To find the pressure for which the bulk modulus of Ga2CdS4 (I-4) equals 45.8 GPa within 1.0 GPa, we run a series of PET-OMAD-S calculations in UPET. The calculations are limited to a fixed set of settings, namely 0, 1.5, 3 and 6 GPa.

A first calculation at 6 GPa yields 66.5 GPa.

With the first run already at an end of the range and its value too high, there was just one direction left to go. Moving that way to 3 GPa gave 52.4 GPa.

A linear estimate through the two most recent results points to about 1.6 GPa. At 1.5 GPa, the nearest setting available, we get 46.2 GPa.

This is close enough to the target of 45.8 GPa, within the tolerance, and the search ends after three runs.